Target: a minimum direct gap of 3.17 eV, within 0.10 eV, from a pool of 15 crystals that contain magnesium. Each run covers one candidate, using revTPSS in VASP 6.6.1. Prior to these calculations, each structure was relaxed using PBE. Known values of mean atomic mass for all candidates:

| candidate | structure | mean atomic mass (u) |
|---|---|---|
| MgO2 | Pa-3 | 18.8 |
| Mg3ZnSe3S | R3m | 50.9 |
| ScAlMgO4 | R3m | 22.9 |
| MgGe2PbN4 | Cm | 54.1 |
| MgZn4Se2S3 | R3m | 54.0 |
| MgSn2O3 | P3m1 | 51.6 |
| Mg2SeS | P3m1 | 39.9 |
| CaMgSi2O6 | C2/c | 21.7 |
| Ca2Li2Mg2O5 | P-3m1 | 20.2 |
| Mg2HfGeO6 | R3 | 39.6 |
| MgSnP2 | I-42d | 51.2 |
| MgScGaO4 | R3m | 29.0 |
| RbLaMgMoO6 | F-43m | 44.1 |
| Ba2Li2Mg2O5 | P-3m1 | 37.9 |
| Li2Mg2Pb2O5 | P-3m1 | 50.6 |

Guiding the search is a trend seen earlier in crystals that contain magnesium, whose members with a higher mean atomic mass mostly show a smaller minimum direct gap. We start with Mg2SeS, which gives 3.03 eV. Below target, so we choose a lower mean atomic mass. Ba2Li2Mg2O5 (37.9 u) gives 1.92 eV. Contrary to the rule of thumb, Ba2Li2Mg2O5 moved further from the target. Mean atomic mass alone does not decide the outcome, and we carry on. With the result too low, we turn to MgScGaO4, which has a lower mean atomic mass (29.0 u). Result: 3.14 eV. This crystal is the one sought, so the search ends after three runs.